The aim is a density of 7.226 g/cm³ for Zr4N3 (R3m), within 0.020 g/cm³, and the biaxial strain in the (0001) plane needed for it is determined by calculation (PBEsol, VASP). Only the settings -1.6, -0.8, 0, +0.8 and +1.6 % are available for the runs.

A first run was made at -1.6 %, giving 7.299 g/cm³. The value obtained so far is too high. Since stretching a crystal usually lowers its density, the next run is made with -0.8 %, which gives 7.218 g/cm³.

This agrees with the target of 7.226 g/cm³ within the tolerance. The search is therefore completed, after two runs. Interpolation between the runs places the exact value of 7.226 g/cm³ at about -0.879 %.